# Tuning the density of Sr2TiNbO6 (P4/mmm) by biaxial strain in the (001) plane

We want to find the biaxial strain in the (001) plane at which Sr2TiNbO6 (P4/mmm) has a density of 5.344 g/cm³, within 0.010 g/cm³. The runs are done with PBE, using CP2K 2026.2. The calculations are limited to a fixed set of settings, namely -3, -2, -1 and 0 %, and no values in between are available.

Starting at 0 %, we find 5.273 g/cm³. The value so far is too low. Since stretching a crystal usually lowers its density, the next setting should lie on the side this indicates, and so we take -2 %, which gives 5.426 g/cm³. If we draw a straight line through the last two points, it meets the target near -0.9 %. We take -1 %, the closest setting we have, and obtain 5.349 g/cm³. That meets the tolerance, and we can stop after three runs.